Among 13 crystals that contain nitrogen, I searched for one with a density of 5.9 g/cm³, to within 0.4 g/cm³, calculating candidates one by one with AM05 in Quantum ESPRESSO.

I already have the mean atomic mass for all candidates, as follows.

| candidate | mean atomic mass (u) |
|---|---|
| NbRuN2 (P-6m2) | 55 |
| GaInN2 (P-4m2) | 53 |
| HfN (rock salt) | 96 |
| Sc2GaN3 (P-3m1) | 34 |
| HfTaN2 (P-3m1) | 97 |
| ZrSiCN (P4/mmm) | 36 |
| Zr2RuN (P6_3/mmc) | 74 |
| Ni3N (P6_322) | 48 |
| B3PN2 (I-4m2) | 15 |
| TiNbN2 (P-6m2) | 42 |
| GaN (zinc blende) | 42 |
| BN (wurtzite) | 12 |
| ZrHfN2 (P4/mmm) | 74 |

Earlier results for crystals that contain nitrogen show that those with a higher mean atomic mass mostly have a higher density. I use this to guide the choice.

1. My first calculation is for Zr2RuN. The result is 8.4 g/cm³.
2. Too high, so I move to a lower mean atomic mass and pick NbRuN2 (55 u). The result is 9.0 g/cm³.
3. Against the rule of thumb, NbRuN2 takes the value further from the target. So the mean atomic mass is not the only factor, and the search continues. To bring the value down I go to a lower mean atomic mass: Sc2GaN3 at 34 u gives 5.3 g/cm³.
4. Drawing a straight line through the two most recent results, the target corresponds to a mean atomic mass of roughly 37 u. Of the candidates left, ZrSiCN (36 u) is nearest, and its result is 5.5 g/cm³.

So this is the one, found after four runs.